Shear strain between [100] and [001] needed for a given mean nearest-neighbour distance in Ti3C2F (P-4m2)

Target: a mean nearest-neighbour distance of 2.1592 Å ± 0.0010 Å for Ti3C2F (P-4m2). Setting varied: shear strain between [100] and [001]. Method: PBEsol, run in VASP. Only the settings 0, +1.12, +2.25 and +3.38 % are available for runs.

First run: 0 %, giving 2.1670 Å.

With the first run at the edge of the range already too high, the remaining candidates all lie on one side. The next is +1.12 %, with 2.1590 Å. The target 2.1592 Å is met within the tolerance, and the search ends.